Which of 9 crystals that contain gallium has an effective electron mass of 0.22 mₑ, within 0.01 mₑ? We calculate the effective electron mass with LDA in SIESTA, one candidate at a time. The crystal structures had been relaxed beforehand with r2SCAN. The table below gives the band gap for each candidate, taken from earlier calculations.

```
candidate    structure  band gap (eV)
Sc3GaN4           C2/m            0.5
GaHO2           Pmn2_1            3.3
Ga6As5P           P3m1            0.5
GaInP2            Amm2            0.9
Mg3AlGaO6          R3m            3.1
Ga4Br7            R-3m            1.9
Al4Ga2Sb5As         Cm            0.4
GaAlN2              Cm            3.1
AlGaIn2O6           Cm            1.8
```

Earlier results show that, for crystals that contain gallium, the effective electron mass is mostly larger where the band gap is larger. This is the rule we use to pick candidates. The first candidate is Ga4Br7, and its effective electron mass comes out at 0.51 mₑ. We are too high, which points to a crystal with a smaller band gap. With 0.4 eV, Al4Ga2Sb5As fits, and it gives 0.06 mₑ. Drawing a straight line through the last two results, we expect the target near a band gap of 0.9 eV. The closest remaining candidate is GaInP2, at 0.9 eV, which gives 0.07 mₑ. That is too low, so next we take a crystal with a larger band gap: AlGaIn2O6, whose band gap is 1.8 eV. It gives 0.23 mₑ. So this crystal is the one we were searching for, and we can stop here.